We asked at which strain along [001] under uniaxial stress the uniaxial stress of Ge3Sn3N8 (Pm) reaches 1.07 GPa, to within 0.20 GPa, and answered this with PBE calculations in GPAW. Only the settings -2, -1, +1 and +2 % are accessible in these calculations.

At +2 %, the first calculation yields 2.10 GPa.
Our value is too high. We know that more stretching needs more tensile stress, so the next setting to try is +1 %, and it yields 1.00 GPa.
That result lies within the tolerance, so the search stops after two runs.